Target: a volume per atom of 24.793 Å³, within 0.500 Å³. Candidates: 13 crystals that contain antimony. Each is calculated with PET-MAD-S 1.6+D3(BJ) in UPET, one at a time.

The mean atomic mass of each candidate is already known. It is listed below.

```
candidate	structure	mean atomic mass (u)
KLiSb2F12	R-3m	32.35
Bi2SbAsTe5Se	Pm	133.16
BiSbTe3	P2_1/m	142.71
In6SbAsP4	C2	84.12
BiSbSe3	R3m	113.53
InAlSb2	I-42d	96.33
In3Sb2As	Imm2	110.48
NaLi2Sb	Heusler	39.66
LiSbS2	C2/c	48.21
BiSbSe3	Cm	113.53
AlGaIn2Sb4	P-42m	101.67
AuSbS3	C2/c	82.98
In10SbAsP8	Pm	79.63
```

The choice is guided by earlier results for crystals that contain antimony. In these, the volume per atom is mostly larger where the mean atomic mass is higher.

A first calculation on AlGaIn2Sb4 gives 31.486 Å³.

The value is above the target, so we pick a lower mean atomic mass. LiSbS2 has 48.21 u and gives 20.776 Å³.

Linear estimate: a mean atomic mass of about 68.26 u. Nearest candidate left: In10SbAsP8, with 79.63 u. Result: 26.417 Å³.

Result: none found. The search rule and the data collected place the mean atomic mass of the wanted crystal between 48.21 u and 79.63 u. Every candidate not yet tried lies outside this range. The closest value was In10SbAsP8's, at 26.417 Å³.